The question here is which of 8 crystals of space group Pa-3 has a shear modulus of 137 GPa, within 3 GPa, where the shear modulus is calculated with r2SCAN+D3(BJ) in VASP one candidate at a time.

The table below collects the mean nearest-neighbour distance for every candidate, taken from earlier calculations.

```
candidate	mean nearest-neighbour distance (Å)
TiS2	2.45
RuSe2	2.47
AlAs	2.40
TiSe2	2.58
AlSb	2.63
RuS2	2.23
PtS2	2.40
AlP	2.31
```

The choice is guided by a pattern seen in earlier results for crystals of space group Pa-3: a larger mean nearest-neighbour distance mostly comes with a lower shear modulus.

For PtS2, the first candidate, the calculation yields 54 GPa. Below target. The next choice is RuS2, with a smaller mean nearest-neighbour distance of 2.23 Å. Its result is 136 GPa. This crystal meets the tolerance, and the search closes after two runs.